The question here is which biaxial strain in the (001) plane brings the strain normal to the plane of Fe2CoNi (P4/mmm) to 0.83 % within 0.20 %. It is answered with MACE-MPA-0 calculations in MACE. The choice is limited to -1, -0.5, +0.5 and +1 %, because runs were possible only at these settings.

The first run, at +1 %, gives -1.50 %. Up to this point the value was too low. It is known that a crystal that is stretched in a plane usually gets thinner across it, so the search moved to -0.5 % and obtained 0.82 %. This meets the target within the tolerance, which ended the search.